**Screening crystals of three elements for a target band gap**

Among 9 crystals of three elements, the search is for one with a band gap of 2.418 eV within 0.200 eV, using HSE06 calculations in VASP 6.6.1, one candidate at a time. All calculations start from structures previously relaxed with PBE.

The table below lists the mean atomic mass, already known, for each candidate.

```
candidate         mean atomic mass (u)
MgCdS2 (P3m1)                    50.21
NiHI (P6_3/mmc)                  62.20
Li4BrCl3 (R-3m)                  26.75
Cd2AsCl (P3m1)                   83.80
Sc3GaN4 (Cmmm)                   32.58
TaBiO4 (Pbcn)                    75.65
TiGeO4 (F-43m)                   30.75
Ba3Zn2As4 (C2/m)                 93.60
LuSc2N3 (Immm)                   51.15
```

Guiding the choice is a trend seen in earlier results for crystals of three elements, where a higher mean atomic mass mostly goes with a smaller band gap.

Starting with NiHI, the calculation gives 0.000 eV.

With the result too low, Sc3GaN4 is chosen for its lower mean atomic mass of 32.58 u. It yields 1.613 eV.

The value lies below the target, so the search turns to a lower mean atomic mass and takes Li4BrCl3, at 26.75 u. This gives 6.297 eV.

From a linear estimate through the last two results, the target lies near a mean atomic mass of 31.58 u. The closest remaining candidate is TiGeO4, at 30.75 u, which gives 5.977 eV.

Here the screening comes to an end with no hit. The rule behind the search, together with the results so far, calls for a mean atomic mass between 30.75 u and 32.58 u, and the list of untried candidates holds none in that range. With 1.613 eV, the value for Sc3GaN4 was the closest.